For 15 crystals of space group P-3m1, the task is to find one whose minimum direct gap equals 2.43 eV within 0.20 eV, by calculating the minimum direct gap of single candidates in Quantum ESPRESSO 7.5 with PBE. For each candidate, the formation energy has been obtained in earlier calculations. These values are listed here.

```
candidate   formation energy (eV/atom)
Cs2RbPb3I9                      -1.119
AlInCu2S4                       -0.522
Y2O3                            -3.522
KTlI2                           -1.172
K2NaCl3                         -1.930
SrMg2FeH8                       -0.391
La3Al2GaO9                      -3.041
CdPb2S3                         -0.528
La2O3                           -3.405
K2PtF6                          -2.154
Ca2NF                           -1.947
Rb4AuRhC4                        0.075
AlGaCu2O4                       -1.659
Ba2MgF6                         -3.648
CdSn2S3                         -0.441
```

Among crystals of space group P-3m1, a higher formation energy has mostly been found together with a smaller minimum direct gap in earlier results, and the search is guided accordingly.

Ca2NF was calculated first and yielded 1.66 eV. Being below the target, the result points to a lower formation energy. For K2PtF6 (formation energy -2.154 eV/atom), the calculation gave 2.54 eV. This crystal reproduces 2.43 eV within the tolerance and is therefore the one that was looked for.